The target is an electron affinity of 3.784 eV, with a tolerance of 0.100 eV. We compute candidates from 10 films with (001) faces one after the other, using HSE06 in VASP. Before these calculations, we relax the crystal structures with PBE.

For each candidate, the band gap is known from earlier calculations. The table lists these values.

| candidate | crystal structure | film | band gap (eV) |
|---|---|---|---|
| Hg2As3I(001) | C2/c | 4.2 Å | 1.975 |
| TlI(001) | rock salt | 7.1 Å | 3.539 |
| CsCl(001) | rock salt | 14.2 Å | 5.761 |
| RbBH4(001) | F-43m | 17.4 Å | 6.742 |
| LiCl(001) | rock salt | 10.3 Å | 7.039 |
| Mg2ZnO3(001) | Immm | 18.1 Å | 2.890 |
| Si3Ge(001) | Cmcm | 7.8 Å, H-capped | 1.909 |
| Si(001) | C2/m | 17.4 Å, H-capped | 1.433 |
| HfSi2O6(001) | – | 8 Å, Hf at the surface | 2.148 |
| Zr3Ti3S4O8(001) | – | 8 Å, S at the surface | 2.497 |

Among films with (001) faces, a larger band gap has mostly gone together with a smaller electron affinity in earlier results, and the search makes use of this. The search opens with HfSi2O6(001). Its electron affinity is 1.444 eV. Since the result is too low, we go to a smaller band gap: Si(001), at 1.433 eV, gives 3.780 eV. With its value inside the tolerance around the target of 3.784 eV, this crystal completes the search after two runs.